## Which biaxial strain in the (10-10) plane gives MnFe3Co2 (P-3m1) the required volume per atom

PET-OMat-S calculations in UPET locate the biaxial strain in the (10-10) plane that gives MnFe3Co2 (P-3m1) a volume per atom of 11.103 Å³, within 0.020 Å³. The setup permits calculations at -1, 0, +1 and +2 % and at no other settings.

At +2 %, the first run yields 11.498 Å³. The current result is too high, and stretching a crystal usually gives it more volume. The search therefore tries 0 % next and obtains 11.221 Å³. From the last two runs, a linear estimate gives about -0.9 %. The closest setting is -1 %, and it gives 11.105 Å³. The run at -1 % returns 11.105 Å³, which meets the target of 11.103 Å³. We stop after three runs.